Among 15 crystals of three elements, we calculate the maximum zone-centre phonon frequency without LO shift of one candidate at a time with MACE-MPA-0+D3(BJ) in MACE, looking for one within 20 cm⁻¹ of 415 cm⁻¹. We can start from earlier results, which give the following values of mean nearest-neighbour distance for the candidates.

| candidate | structure | mean nearest-neighbour distance (Å) |
|---|---|---|
| GaIn3Se4 | Pm | 2.595 |
| LiTaN2 | R-3m | 1.916 |
| NbAlO4 | P-4m2 | 1.910 |
| La2GeCl2 | R-3m | 2.964 |
| Mg4Zn3O7 | Imm2 | 2.111 |
| Al5InP6 | P31m | 2.374 |
| LiCu7O4 | P2/m | 1.826 |
| Hf2Se3S | Pm | 2.594 |
| RbK5Br6 | C2/m | 3.266 |
| ZrPtS4 | P-3m1 | 2.477 |
| LuGaO3 | R-3c | 2.004 |
| SrHfO3 | cubic perovskite | 2.230 |
| GaInS2 | P-6m2 | 2.440 |
| Yb2SO | P4/mmm | 2.572 |
| Bi3SbSe6 | R-3m | 2.866 |

For crystals of three elements, earlier results show that mean nearest-neighbour distance and maximum zone-centre phonon frequency without LO shift tend to move in opposite directions: a larger mean nearest-neighbour distance mostly means a lower maximum zone-centre phonon frequency without LO shift. We use this to pick the next candidate.

The first candidate is Yb2SO, with a maximum zone-centre phonon frequency without LO shift of 321 cm⁻¹. That is too low, so the next pick has a smaller mean nearest-neighbour distance: Al5InP6, at 2.374 Å. It gives 425 cm⁻¹. So this is the crystal we set out to find, and it took two runs to get there.